For HfSi3Ge3C (Pmm2), the biaxial strain in the (100) plane is to be found at which the mean nearest-neighbour distance comes to 2.169 Å, with a tolerance of 0.001 Å. The runs are done with PBEsol in GPAW. Only the settings -3, -2, -1 and 0 % can be used for the runs.

The first run is made at 0 %, and 2.182 Å is obtained. It is known that stretching a crystal usually moves its atoms apart. With the current value too high, the search was therefore moved to -1 %, which gave 2.176 Å.

The last two runs are joined by a straight line, which meets the target at about -2.2 %. The nearest setting, -2 %, gives 2.169 Å. Since the tolerance is satisfied, the search stops at this point, after three runs.